# Finding the biaxial strain in the (001) plane that gives RbBr (rock salt) the wanted volume per atom

To find the biaxial strain in the (001) plane that brings the volume per atom of RbBr (rock salt) to 40.78 Å³, within a tolerance of 0.10 Å³, a sequence of PBEsol calculations was run with Quantum ESPRESSO. Because runs can be performed only at -1, 0, +1 and +2 %, the discussion that follows is confined to these settings.

The search begins at +2 %, where the result is 41.46 Å³.
The result so far was too high, and since stretching a crystal usually gives it more volume, the next run used 0 %, which gave 40.05 Å³.
Linear estimation from the two most recent results places the target near +1.0 %. The closest setting on offer is +1 %, where the result is 40.75 Å³.
Since this meets the target of 40.78 Å³ within the tolerance, the search ended here, having required three runs in all.